A survey of crystals that contain gallium for a chosen volume per atom

Calculations with UPET at the PET-OMat-S level are applied to 12 crystals that contain gallium, one at a time, to find a crystal whose volume per atom is 17.043 Å³ within 0.500 Å³.

For all candidates the mean atomic mass is available in advance, as the following table shows.

```
candidate      structure  mean atomic mass (u)
Sc3GaN4           I4/mmm                  32.6
ZnGa4Au           Pmn2_1                  90.2
Sc8Al2GaInN12        P-1                  31.9
GaCuTe2             R-3m                  97.1
Ga2B2AsN3           Pmm2                  34.8
GaCu2Ag4Sn          Amm2                  93.4
Cr6GaSi             R-3m                  51.2
Ga3AlAs4             R3m                  67.0
AlGa5P6               R3                  46.8
SrAl3Ga             Cccm                  47.7
GaCu3Ag3Sb           R3m                  88.2
GaN            rock salt                  41.9
```

Among crystals that contain gallium, earlier results indicate that a higher mean atomic mass mostly goes together with a larger volume per atom, which served as a guide in selecting the next candidate. GaN is taken as the first candidate and yields 9.768 Å³. Too low a result leads next to GaCu3Ag3Sb, whose mean atomic mass of 88.2 u is higher, and the calculation gives 16.719 Å³. As this result meets the target within the tolerance, this crystal is the one being looked for, and the search was complete after two runs.